This search targets a band gap of 1.63 eV, within 0.02 eV, for GeO2 (rutile). The variable is the biaxial strain in the (001) plane, and LDA calculations in VASP supply each value. We take the geometries from an earlier relaxation with PBEsol. We restrict the runs to -2, -1, 0, +1 and +2 %, and no intermediate settings are computed.

The search starts at 0 %, where the result is 1.51 eV. This is too low, and a single run does not show which way to go, so a second run follows at -2 %. It gives 1.74 eV. A straight line through the last two runs reaches the target at about -1.0 %. The nearest available setting is -1 %, and it gives 1.62 eV. This meets the target of 1.63 eV within the tolerance, so no further runs are needed.